# Search over pressure for a set volume per atom in ZnSnO2 (Pm)

Target: a volume per atom of 14.068 Å³ for ZnSnO2 (Pm), within 0.070 Å³. The setting varied is pressure, and each run uses PBE+D3(BJ) in VASP 6.6.1. No settings other than 0, 2, 4 and 6 GPa are available for calculation.

The search starts at 0 GPa, which gives 15.025 Å³. So far the value is too high. It is known that pressure lowers the volume per atom. Accordingly, 2 GPa is tried next and gives 14.470 Å³.

From the last two runs, a linear estimate places the target at roughly 3.4 GPa. The run at 4 GPa, the nearest setting, yields 14.050 Å³. That meets the target of 14.068 Å³ within the tolerance, and the search stops after three runs.